Goal of this workflow: a volume per atom of 16.0 Å³ (within 0.1 Å³) for B2SbAs (P-4m2), reached by adjusting the biaxial strain in the (100) plane. Each run is a PBEsol calculation in VASP. Only the following settings are available for runs: 0, +1, +2 and +3 %.

We start at 0 % and get 15.7 Å³. The result so far is too low. Since stretching a crystal usually gives it more volume, the next run moves to +1 %, which gives 16.0 Å³. The result falls within the tolerance, which completes the search.